One candidate at a time, calculations with PW91 in SIESTA determine the minimum direct gap until one of 11 crystals that contain gallium gives 0.75 eV within 0.08 eV. The following table gives the volume per atom of each candidate from earlier calculations.

```json
[
  {"candidate": "MgZnGa4O8", "structure": "F-43m", "volume per atom (Å³)": 10.9},
  {"candidate": "Ga2AsP", "structure": "P-4m2", "volume per atom (Å³)": 22.7},
  {"candidate": "AlGa2N3", "structure": "P3m1", "volume per atom (Å³)": 11.5},
  {"candidate": "ScGaN2", "structure": "P3m1", "volume per atom (Å³)": 13.3},
  {"candidate": "Ga3In4As2P5", "structure": "R3m", "volume per atom (Å³)": 25.3},
  {"candidate": "Ga2CdSe4", "structure": "I-4", "volume per atom (Å³)": 26.7},
  {"candidate": "LiGaO2", "structure": "R3m", "volume per atom (Å³)": 11.4},
  {"candidate": "Ga2InN3", "structure": "P3m1", "volume per atom (Å³)": 13.4},
  {"candidate": "GaAlSb2", "structure": "P3m1", "volume per atom (Å³)": 30.3},
  {"candidate": "Al2GaInSbAs3", "structure": "P2_1", "volume per atom (Å³)": 26.7},
  {"candidate": "Ga5In3N8", "structure": "Pm", "volume per atom (Å³)": 13.5}
]
```

For crystals that contain gallium, earlier results link a larger volume per atom to a smaller minimum direct gap in most cases. The choice of the next candidate follows this trend.

1. Starting with Al2GaInSbAs3, the search obtains 0.50 eV.
2. The value is too low, so Ga3In4As2P5, with a smaller volume per atom of 25.3 Å³, comes next and gives 0.23 eV.
3. The step to Ga3In4As2P5 goes the wrong way despite the rule of thumb. The volume per atom guides the search only roughly. Since the value lies below the target, the search picks Ga2AsP, whose volume per atom of 22.7 Å³ is smaller. It gives 0.73 eV.

The search ends here, after three runs, with this crystal as the answer.